The question for Sc2Ge2Te5 (P-3m1) is this: at which biaxial strain in the (0001) plane does its mean nearest-neighbour distance come to 2.948 Å, within 0.001 Å? Calculations with rVV10 in Quantum ESPRESSO will tell us. We should keep in mind that runs are possible only at -3, -2, -1 and 0 %.

The search opens with a run at 0 %, which gives 2.958 Å.

So far the result is too high. Physics tells us that stretching a crystal usually moves its atoms apart, and following that hint we move to -1 %, where the value comes out at 2.948 Å. Since this is within the tolerance of the target, the search ends at this point.